Among 11 crystals that contain palladium, which one reaches a Debye temperature of 402.95 K, within 6.00 K? Calculations with MEAM in LAMMPS go through them one at a time. Here is the mean nearest-neighbour distance for each candidate, taken from earlier calculations.

| candidate | structure | mean nearest-neighbour distance (Å) |
|---|---|---|
| NiPd | P4mm | 2.588 |
| Ni3Pd2 | C2/m | 2.566 |
| Co3Pd2 | I4/mmm | 2.571 |
| Ni3Pd | Pmmm | 2.513 |
| FePd3 | Pmmn | 2.691 |
| NiPd | P4/nmm | 2.562 |
| Ni2Pd | I4/mmm | 2.542 |
| CuPd3 | Cu3Au type | 2.692 |
| Co5Pd3 | Pm | 2.531 |
| Ni7Pd | P2/m | 2.501 |
| NiPd | C2/m | 2.587 |

Previous results for crystals that contain palladium point to a simple pattern. Where the mean nearest-neighbour distance is larger, the Debye temperature is mostly lower, and the search follows that.

Candidate one is CuPd3, and it gives 292.97 K. Since the value falls short, we turn to NiPd (P4mm), with a smaller mean nearest-neighbour distance of 2.588 Å. The result is 355.37 K. Joining the last two results with a straight line suggests a mean nearest-neighbour distance near 2.509 Å. Among those left, Ni3Pd is nearest with 2.513 Å. It comes out at 405.00 K. That is a match, which ends the search after three runs.